The aim is to find the strain along [0001] under uniaxial stress at which the mean nearest-neighbour distance of HfN (NiAs type) reaches 2.269 Å, within 0.001 Å. Calculations with PBEsol in GPAW are used. Calculations are available only at -1.2, 0, +1.2 and +2.4 %.

The first run, at -1.2 %, gives 2.250 Å. The current value is too low, and stretching a crystal usually moves its atoms apart. The search therefore moves to 0 %, which yields 2.256 Å. By linear estimate from the last two runs, the target lies at about +2.6 %. The run at +2.4 %, the nearest setting available, gives 2.269 Å. This lies within the tolerance, and the search is complete.